At which strain along [001] under uniaxial stress does the uniaxial stress of Co2Ni2Si3Ge (Pm) hit -1.59 GPa, within 0.30 GPa? We find out by running PBEsol calculations in VASP. The settings available for runs are -2, -1, +1 and +2 %, and only those.

First up is -2 %, giving -3.16 GPa. So far the result is too low. We know that more stretching needs more tensile stress, so that points to +1 % as the next setting. It gives 1.65 GPa. From the last two runs, a linear estimate lands at about -1.0 %. The closest setting we can use is -1 %. Result: -1.63 GPa. That is inside the tolerance, so the search stops here after three runs.